To identify which of 13 films that contain rubidium has an electron affinity of 2.587 eV within 0.080 eV, we compute the electron affinity of individual candidates sequentially with PBE0@PBE in GPAW. Prior to these calculations, all structures had been relaxed using PBEsol. Earlier calculations provide the band gap for every candidate, as summarised in the following table.

| candidate | crystal structure | film | band gap (eV) |
|---|---|---|---|
| Rb4PdPtC4(11-20) | P-3m1 | 8.0 Å | 2.363 |
| RbYCdAs2(010) | Cmc2_1 | 15.0 Å | 1.615 |
| Rb4HCl3(110) | P4/mmm | 16.2 Å | 4.512 |
| RbBa2PCl2(11-20) | P-6m2 | 8.9 Å | 2.201 |
| Rb2LiRhCl6(10-10) | P-3m1 | 11.9 Å | 4.178 |
| RbAsC2N2(100) | – | 9 Å, As at the surface | 3.886 |
| Rb2S(010) | Pnma | 5.0 Å | 2.649 |
| RbC2N3(100) | – | 9 Å, N at the surface | 6.399 |
| RbBr(110) | rock salt | 19.4 Å | 5.711 |
| RbSO2F(001) | P2_1/m | 13.6 Å | 6.463 |
| Rb2K3Cl5(010) | C2/m | 8.0 Å | 6.166 |
| RbKCl2(11-20) | R-3m | 6.8 Å | 6.068 |
| RbCl(001) | rock salt | 19.6 Å | 6.840 |

Among films that contain rubidium, previous calculations indicate that a larger band gap generally accompanies a smaller electron affinity, and the selection is made accordingly.

We begin with Rb2K3Cl5(010), for which the electron affinity comes out as 0.700 eV. The value lies below the target. The next candidate, RbBa2PCl2(11-20), has a smaller band gap of 2.201 eV and gives 1.300 eV. With the result too low, RbYCdAs2(010) is selected for its smaller band gap (1.615 eV). Its calculated value is 2.543 eV. Accordingly, this is the crystal in question, and the search ends here.